The question is at which share of P replaced by As the maximum zone-centre vibration frequency of CaAgP (P-62m) reaches 237.2 cm⁻¹, within 2.0 cm⁻¹. We answer it with PBEsol calculations in the unnamed code. The available runs are at 0, 33.3, 66.7 and 100 % only.

Run one, at 0 %: 273.5 cm⁻¹. The first run used an end of the available range and gave a value above the target. Only settings on one side remain, so 66.7 % is run next. It gives 255.5 cm⁻¹.

That step went the right way but not far enough, so we go on to 100 %. It gives 238.3 cm⁻¹. That is inside the tolerance. No further runs are needed.